To find the share of Te replaced by Se that brings the lattice parameter b of BiSbTe3 (single layer) to 7.5384 Å (tolerance 0.0100 Å), we ran a series of PBE calculations in GPAW 26.7.0. Within this study, runs can be made at 0, 16.7, 50, 83.3 and 100 % and at no other setting.

The first run, at 50 %, gives 7.3321 Å.

The value falls short of the target, and with a single run the direction is unknown. At 83.3 %, a second calculation gives 7.2366 Å.

On the other side, at 16.7 %, the next calculation gives 7.4974 Å, the previous step having gone the wrong way.

A straight line through the last two runs reaches the target at about 6 %. The nearest available setting, 0 %, gives 7.5659 Å.

Linear interpolation between the results for the adjacent settings 0 % and 16.7 % reaches the target of 7.5384 Å at about 7 %, but no available setting lies there. Both results fall outside the tolerance, and the closer one, 7.5659 Å, belongs to 0 %.